The question now is at which strain along [001] under uniaxial stress the maximum zone-centre phonon frequency without LO shift of Ba2GeO4 (I4/mmm) reaches 533.22 cm⁻¹, to within 2.00 cm⁻¹. I answer it with PBEsol calculations in the unnamed plane-wave code. Keep in mind that the only settings I am able to compute are -1, 0, +1 and +2 %.

To start, I take 0 % and get 520.19 cm⁻¹. This falls short of the target. To see which way the value moves, I add a run at −1 % and get 533.96 cm⁻¹.

That meets the target 533.22 cm⁻¹ within the tolerance, and I stop. For exactly 533.22 cm⁻¹, interpolation between the runs gives about −0.95 %.